### Crystals of space group Immm screened for a target transverse speed of sound

The question addressed here is which of 11 crystals of space group Immm reaches a transverse speed of sound of 3.02 km/s, with a tolerance of 0.10 km/s. It is answered by calculating the transverse speed of sound with SevenNet-0 in SevenNet, candidate by candidate. The following table lists the volume per atom of the candidates, taken from previous calculations.

| candidate | volume per atom (Å³) |
|---|---|
| ZrTi2RuO8 | 11.441 |
| Sc4InN5 | 11.757 |
| Mn5CoSn6 | 18.708 |
| Ti5CN4 | 9.712 |
| Sc4AlN5 | 10.897 |
| NiCu2Rh2 | 12.753 |
| HfTi4N5 | 10.085 |
| TiNb2C3 | 11.029 |
| Sc4GaN5 | 11.121 |
| Hf2TiO6 | 10.395 |
| Sr2MnO3 | 15.695 |

In earlier results for crystals of space group Immm, those with a larger volume per atom have, for the most part, a lower transverse speed of sound. The selection of candidates takes this into account. Calculated first, Sc4GaN5 gives a transverse speed of sound of 4.88 km/s. Too high, so Sr2MnO3 is tried next, with a larger volume per atom of 15.695 Å³. Its result is 2.95 km/s. With this result inside the tolerance, the crystal sought has been found after two runs.